Finding a target band gap among crystals that contain mercury

We search among 9 crystals that contain mercury for one with a band gap of 0.85 eV within 0.03 eV, computing one candidate after the other with PBEsol in VASP. Before these calculations, PBE relaxes the crystal structures. The mean atomic mass is known beforehand for every candidate, as the table shows.

| candidate | mean atomic mass (u) |
|---|---|
| InHgAsS3 (Cc) | 81.09 |
| MgHgS2 (Cm) | 72.25 |
| Hg4Sn2TeSeS4 (Amm2) | 114.55 |
| HgPbS2 (P3m1) | 117.98 |
| AlInHgSe2O2 (C2) | 76.05 |
| MnHgPI (P3m1) | 103.35 |
| MnHgS2 (P3m1) | 79.91 |
| ZnHgS2 (Cm) | 82.52 |
| MnHgSe2 (R3m) | 103.37 |

For crystals that contain mercury, earlier results link a higher mean atomic mass mostly to a smaller band gap. We pick candidates with this in mind.

MnHgSe2 comes first. Its band gap is 0.00 eV. Since the value is too low, we choose MgHgS2, with a lower mean atomic mass of 72.25 u, and obtain 0.85 eV. That matches the target 0.85 eV within the tolerance, and the search stops at this crystal after two runs.